Finding the biaxial strain in the (100) plane that gives HfTaC2 (P-4m2) the wanted in-plane stress

Here's a search for the biaxial strain in the (100) plane at which HfTaC2 (P-4m2) has an in-plane stress of 6.7 GPa (tolerance 0.6 GPa). All runs are PBEsol, done in VASP. The calculations can only be done at -2, -1, +1 and +2 %. Any answer has to come from that set.

The first run, at -2 %, gives -5.9 GPa.
As the value is too low and more stretching needs more tensile stress, the search shifts to +1 %. That run gave 3.2 GPa.
The linear estimate from the last two runs is about +2.2 %. I used the nearest available setting, +2 %, and got 6.6 GPa.
Good enough, as it's inside the tolerance, and the search ends there.